**Solution: a crystal among sheets that contain copper with a set electron affinity**

Problem: find a crystal among 11 sheets that contain copper with an electron affinity of 2.6 eV, within 0.1 eV. Method: calculate the electron affinity with HSE06 in VASP 6.6.1, candidate by candidate. These calculations use structures that had already been relaxed with PBE+D3(BJ).

We begin from earlier calculations, which give the following band gap for the candidates.

| candidate | form | band gap (eV) |
|---|---|---|
| LiHf2CuSe5 | 2 layers | 1.09 |
| CuCl | 3 layers | 3.78 |
| Cu2WS4 | single layer | 2.52 |
| CuTe2Cl | 2 layers | 1.41 |
| GaCuBr4 | 3 layers | 1.58 |
| AlCuI4 | 3 layers | 1.48 |
| CuAuO4F2 | 2 layers | 2.05 |
| Al2Cu2Bi2S3Cl8 | single layer | 2.33 |
| LiCuBr2 | 4 layers | 3.67 |
| InCuTe2 | single layer | 1.77 |
| CuI | 4 layers | 2.95 |

Earlier results for sheets that contain copper show that those with a larger band gap mostly have a smaller electron affinity. This guides the choice. First, AlCuI4 is calculated. The result is 4.2 eV. The value exceeds the target, which points to a crystal with a larger band gap. CuI has 2.95 eV, and its calculation gives 2.6 eV. Since this result lies within the tolerance, this crystal is the one sought.